**How the biaxial strain in the (10-10) plane sets the volume per atom of Ni (hcp)**

We want to find the biaxial strain in the (10-10) plane at which the volume per atom of Ni (hcp) reaches 9.81 Å³, within 0.01 Å³. To answer this, we run LDA calculations in CP2K. The settings open to us are limited to -3, -2, -1 and 0 %, so only these can be considered.

A first run at 0 % gives a value of 10.10 Å³.
The result is too high. Physics helps with the next choice here: stretching a crystal usually gives it more volume. Following this, we move to -1 %, which gives 9.99 Å³.
By a linear estimate through the last two runs, the target lies near -2.6 %. The run at -3 %, the nearest available setting, gives 9.80 Å³.
That lies close enough to the target of 9.81 Å³, and the search is complete after three runs.